Looking for the right maximum zone-centre phonon frequency without LO shift among crystals that contain aluminium

We are looking for a crystal with a maximum zone-centre phonon frequency without LO shift of 1025.7 cm⁻¹, within 30.0 cm⁻¹, among 13 crystals that contain aluminium. The maximum zone-centre phonon frequency without LO shift of each candidate is calculated with PET-MAD-S 1.6 in UPET 0.3.1, one by one.

The table below collects the mean nearest-neighbour distance of each candidate, taken from earlier calculations.

| candidate | structure | mean nearest-neighbour distance (Å) |
|---|---|---|
| Al4Sb3As | P3m1 | 2.595 |
| HfAlN2F | P-6m2 | 1.923 |
| Al3SbAsP | P3m1 | 2.456 |
| AlGa3Bi2As2 | P3m1 | 2.539 |
| Sc2AlIn2N5 | Imm2 | 2.186 |
| Al6Sb3As2P | Cm | 2.495 |
| AlIn3B2N6 | Cm | 1.737 |
| Al5Sb3As2 | I-4m2 | 2.578 |
| NaAlTe2 | I-42d | 2.745 |
| Al4N3F3 | C2 | 1.858 |
| Al2CuAu | P2_1/m | 2.497 |
| Sc4AlBN6 | P3m1 | 1.907 |
| BaAl4Si3 | P4/mmm | 2.666 |

Earlier results for crystals that contain aluminium offer a useful guide: those with a larger mean nearest-neighbour distance mostly have a lower maximum zone-centre phonon frequency without LO shift.

The search begins with Al4N3F3, giving 852.2 cm⁻¹. That falls short of the target, which points to a smaller mean nearest-neighbour distance. The choice is AlIn3B2N6, with a mean nearest-neighbour distance of 1.737 Å, and it comes out at 1033.2 cm⁻¹. This is the crystal we were looking for.